Goal: find the biaxial strain in the (001) plane at which the density of Al3Ga3PN5 (Cm) is 4.20 g/cm³, give or take 0.01 g/cm³. The calculations are done with MACE-MPA-0 in MACE 0.3.16. Only a fixed set of settings is available for runs, namely -1.5, 0, +1.5 and +3 %.

The first result, at 0 %, is 4.28 g/cm³.

Given that stretching a crystal usually lowers its density, and with the last value too high, the search moves on to +3 %. That run gives 4.13 g/cm³.

The last two runs, joined by a straight line, point to about +1.6 %. So we take +1.5 %, the closest available setting, which gives 4.20 g/cm³.

That lands within the tolerance, so we are done after three runs.

The table below collects every run from this page, in the order they were made.

```
strain (%)	density (g/cm³)
0	4.28
3	4.13
1.5	4.20
```